Search among crystals of space group I-42m for a given transverse speed of sound

A transverse speed of sound of 2.928 km/s, within 0.050 km/s, is the target for a search among 14 crystals of space group I-42m. The calculations use MACE-MPA-0 in MACE 0.3.16, one candidate after another. Earlier calculations give the volume per atom of each candidate:

```
candidate     volume per atom (Å³)
MnIn2AgS4                     25.0
Ba6AlGaO10                    17.9
CaZn3O4                       13.6
V2FeCoNi6Pd6                  13.1
In2CdGeBi4                    37.6
Zn2AlAgTe4                    30.7
Re3P                          14.0
AlNi2AgTe4                    27.3
ZnBeSi2As4                    20.8
Cs3NbO8                       20.0
HfMnCu2S4                     20.6
Al4GeSb2Te                    28.6
GaCd2AgS4                     24.3
Mn2InCuTe4                    31.9
```

Earlier results for crystals of space group I-42m show that those with a larger volume per atom mostly have a lower transverse speed of sound. This guides the choice among the candidates.

1. The search starts with Re3P, which gives 2.386 km/s.
2. Since the value lies below the target, V2FeCoNi6Pd6 is chosen next for its smaller volume per atom of 13.1 Å³. It yields 2.953 km/s.

This crystal meets the target of 2.928 km/s within the tolerance and is the one that was looked for.